## Band gap across crystals that contain scandium

Which of 11 crystals that contain scandium has a band gap of 1.123 eV, within 0.200 eV? Candidates are calculated one at a time with MS2 in VASP 6.6.1. Structures were relaxed beforehand with PBE.

Candidates and their known mean atomic mass:

```
candidate   structure  mean atomic mass (u)
Sc4AlGaN6        Pmmm                    30
Li2ScTaRh4       R-3m                    81
LaSc4Al2N7       I4mm                    34
Li2ScVRh4        R-3m                    65
ScFe2RuO6          R3                    35
ScAl2InN4          Pm                    34
YScO3            P3m1                    36
YScO3            Pnma                    36
Sc3InN4          R-3m                    38
Sc2TaSbN4       P-6m2                    56
Li2ScNbRh4       R-3m                    70
```

Earlier results for crystals that contain scandium show that those with a higher mean atomic mass mostly have a smaller band gap. This guides the choice among the candidates. ScAl2InN4 is calculated first and gives 2.177 eV. Too high. Next is YScO3 (P3m1), which has a higher mean atomic mass (36 u), giving 3.972 eV. Moving on, since the result for YScO3 (P3m1) went away from the target and does not fit the tendency. The mean atomic mass does not settle everything. With the value too high, Li2ScVRh4 comes next for its higher mean atomic mass of 65 u, and it gives 0.000 eV. A linear estimate from the last two results places the target near a mean atomic mass of 57 u. The closest remaining candidate is Sc2TaSbN4 (56 u), which gives 0.000 eV. Too low. Next is Sc3InN4, which has a lower mean atomic mass (38 u), giving 0.992 eV. This is the crystal we were looking for, so the search stops here.